Which of 11 point defects in crystals that contain oxygen has a change in volume per atom of 4.41 %, within 0.30 %, is determined by calculating the change in volume per atom of one candidate at a time with r2SCAN in VASP. The candidates and their distance to the site's neighbours, known from earlier calculations, are as follows.

```
candidate  crystal structure                      defect  mean distance to neighbours (Å)
Li2GeO3               Cmc2_1  Al-doped, cell of 36 atoms                           1.7553
Ba2SnO4                 Pbam  Ga-doped, cell of 28 atoms                           2.3435
ScTaPb2O6               Pmm2                    8.33% Cl                           2.7372
TiVO3                    R3c  Mn-doped, cell of 40 atoms                           2.1320
RhO2                P4_2/mnm   N-doped, cell of 24 atoms                           1.8955
MgZnO2                    Pm  Cu-doped, cell of 24 atoms                           1.9849
MgSiO3                  C2/c  Au-doped, cell of 40 atoms                           2.3039
CaZn3O4                  R3m                       25% F                           2.1725
HfSiO4              I4_1/amd  Ge-doped, cell of 36 atoms                           2.0917
Y3TiO6                 P-62m                     8.33% P                           2.2975
VMnCuO4                 Cmcm  Ti-doped, cell of 28 atoms                           1.8335
```

Among point defects in crystals that contain oxygen, a larger distance to the site's neighbours has in earlier results mostly gone with a larger change in volume per atom, and the choice is made accordingly. The search begins with Cu-doped MgZnO2, which gives −0.25 %. As the result lies below the target, Au-doped MgSiO3 is chosen next for its larger distance to the site's neighbours of 2.3039 Å. It yields 4.36 %. With this result the target of 4.41 % is met within the tolerance, and the search among the crystals ends here.